The goal is the biaxial strain in the (010) plane at which Si2N2O (Cmc2_1) has a minimum direct gap of 6.981 eV, to within 0.030 eV. Each run uses mBJ in VASP 6.6.1. Before these calculations, each structure was relaxed with PBEsol. Runs are possible only at -1.2, 0, +1.2 and +2.4 %.

The first run, at 0 %, gives 6.779 eV. The value is too low, and one point gives no direction. A second run at +1.2 % gives 6.557 eV. The linear estimate from the last two runs is about -1.1 %. We take -1.2 %, the nearest available, and obtain 6.979 eV. That is within the tolerance, so no further run is needed. Total: three runs.

Here are all the runs, in the order they were done.

```
strain (%),minimum direct gap (eV)
0,6.779
1.2,6.557
-1.2,6.979
```